**Crystals that contain tungsten screened by formation energy**

Starting from 9 crystals that contain tungsten, candidates were calculated one by one with PBEsol in SIESTA 5.4.2 to find one with a formation energy of −0.606 eV/atom, within 0.060 eV/atom.

The mean nearest-neighbour distance of each candidate was known from earlier calculations and is listed below.

```
candidate,mean nearest-neighbour distance (Å)
TiAl4W (Fdd2),2.64
NbW3 (P2/m),2.75
HfTa2WC4 (R3m),2.22
RuW3 (P2/m),2.68
WP2 (C2/m),2.38
NbW3O8 (P2/m),1.98
TiWN2 (P-6m2),2.15
TiWN2 (P-3m1),2.14
Ni4W (I4/m),2.51
```

Earlier results for crystals that contain tungsten showed that those with a larger mean nearest-neighbour distance mostly had a higher formation energy. This guided the choice of candidates. NbW3 was taken as the first candidate. Its formation energy was −0.061 eV/atom. The value exceeded the target, so the search moved to a smaller mean nearest-neighbour distance, taking Ni4W (2.51 Å). It gave −0.127 eV/atom. Being too high, this pointed to a crystal with a smaller mean nearest-neighbour distance. The choice was HfTa2WC4, with 2.22 Å, and it gave −0.632 eV/atom. HfTa2WC4 met the target with −0.632 eV/atom, after three runs.